Which of these 14 zinc-doped crystals has a change in volume per atom of 0.6 %, within 0.1 %? We calculate the change in volume per atom one candidate at a time with r2SCAN+D3(BJ) in the unnamed plane-wave code. We already have the distance to the site's neighbours for all candidates from earlier work, as follows.

| candidate | crystal structure | defect | mean distance to neighbours (Å) |
|---|---|---|---|
| ScGaCu2O4 | P-3m1 | Zn-doped, cell of 32 atoms | 2.1124 |
| AlGa3O6 | R3 | Zn-doped, cell of 40 atoms | 2.0468 |
| Al2Au | antifluorite | Zn-doped, cell of 48 atoms | 2.5586 |
| Ga3InTeS3 | P3m1 | Zn-doped, cell of 32 atoms | 2.3939 |
| Ga3InCu4O8 | P2/m | Zn-doped, cell of 32 atoms | 1.9175 |
| TiAl2O5 | Cmcm | Zn-doped, cell of 48 atoms | 2.0221 |
| Al6C3N2 | R-3m | Zn-doped, cell of 44 atoms | 2.0844 |
| CdCu2SiS4 | Pmn2_1 | Zn-doped, cell of 32 atoms | 2.3601 |
| GaInAs2 | P3m1 | Zn-doped, cell of 32 atoms | 2.4271 |
| CdAg5Sn2 | Pmm2 | Zn-doped, cell of 32 atoms | 2.9581 |
| Mg2Ga3Ru | R-3m | Zn-doped, cell of 24 atoms | 2.7859 |
| GaInCuAgSe4 | I-4 | Zn-doped, cell of 32 atoms | 2.4590 |
| Ti3In | P6_3/mmc | Zn-doped, cell of 24 atoms | 2.8603 |
| GaInP2 | R3m | Zn-doped, cell of 28 atoms | 2.3401 |

In earlier results for zinc-doped crystals, those with a larger distance to the site's neighbours have tended to show a smaller change in volume per atom, and we use that to choose the next candidate.

First up is Zn-doped Ga3InCu4O8, with a change in volume per atom of 1.2 %.

Too high. Going to a larger distance to the site's neighbours, we tried Zn-doped Al6C3N2 (2.0844 Å) and got 0.5 %.

This crystal meets the target of 0.6 %, which completes the search.